## Finding the biaxial strain in the (0001) plane that gives AlCuO2 (R-3m) the right electronic permittivity

The aim here is to find the biaxial strain in the (0001) plane at which the electronic permittivity of AlCuO2 (R-3m) reaches 5.764, within 0.010. Calculations with PBEsol in VASP 6.6.1 provide the answer. Because runs can only be performed at -1.6, -0.8, 0, +0.8 and +1.6 %, the question comes down to choosing among these settings.

To begin with, a run at 0 % gives 5.652.

Since the value is too low and the direction is not yet known, a second run is made at +0.8 %. It yields 5.599.

A straight line through the last two runs reaches the target at about -1.69 %. The nearest available setting is -1.6 %, which gives 5.767.

That is within the tolerance, so the search ends there, after three runs.